Selecting from crystals that contain vanadium by density

Using PBEsol in the unnamed code, the density is calculated for candidates from 10 crystals that contain vanadium in turn until one lies within 0.300 g/cm³ of 5.472 g/cm³.

The following table gives the known mean atomic mass of each candidate.

| candidate | mean atomic mass (u) |
|---|---|
| TaVMoO8 (P1) | 41.4 |
| ZrVSiC (P4/mmm) | 45.6 |
| VP2O7 (P2_1/c) | 22.5 |
| HfTi2VN4 (Pmm2) | 47.6 |
| Li2VAlO4 (Pmmn) | 19.5 |
| TaNb3V2C6 (C2/m) | 52.8 |
| VCoNiSi3 (R3m) | 42.1 |
| TiVSiGe (Pm) | 49.9 |
| Ti2VPt (Heusler) | 85.4 |
| VAg3 (P4/mmm) | 93.6 |

Earlier results for crystals that contain vanadium show that those with a higher mean atomic mass mostly have a higher density. This guides the choice of the next candidate. TaVMoO8 is calculated first and gives 5.158 g/cm³. The value falls short of the target, so the search moves to a higher mean atomic mass. ZrVSiC, at 45.6 u, gives 5.538 g/cm³. With this result the target of 5.472 g/cm³ is met, and the search stops after two runs.